This record follows a search through 12 films with (110) faces for an ionisation energy of 8.38 eV, within 0.20 eV. Each candidate is calculated in turn with r2SCAN, using VASP.

We already have the mean nearest-neighbour distance of every candidate from earlier calculations. These values are:

```
candidate     crystal structure                    film  mean nearest-neighbour distance (Å)
SrMgSe2(110)             P4/mmm                  11.8 Å                                 2.80
YN(110)               rock salt                   6.9 Å                                 2.23
Zn3SO2(110)              Cmc2_1                   5.1 Å                                 1.97
InSb(110)           zinc blende                   4.6 Å                                 2.79
ZrCoSb(110)        half-Heusler                  10.8 Å                                 2.54
BP(110)             zinc blende                  20.8 Å                                 1.95
Ta2O5(110)                 C2/c                   9.1 Å                                 1.89
PbSe(110)             rock salt                  13.2 Å                                 2.88
GeO2(110)                 I-42d                   9.0 Å                                 1.72
BaWO4(110)             I4_1/amd                   5.7 Å                                 1.93
ScN(110)            zinc blende                   5.1 Å                                 2.04
Al3As2P(110)                  –  12 Å, P at the surface                                 2.39
```

Among films with (110) faces, a larger mean nearest-neighbour distance has mostly gone with a lower ionisation energy in earlier results. We use this to pick the next candidate.

The first candidate is InSb(110), whose ionisation energy comes out at 5.01 eV.

Since the value falls short of the target, BP(110) was taken next because of its smaller mean nearest-neighbour distance of 1.95 Å. The result is 5.67 eV.

Too low. Moving to a smaller mean nearest-neighbour distance, the search takes GeO2(110), at 1.72 Å, which returns 8.46 eV.

This crystal meets the target of 8.38 eV, and the search stops after three runs.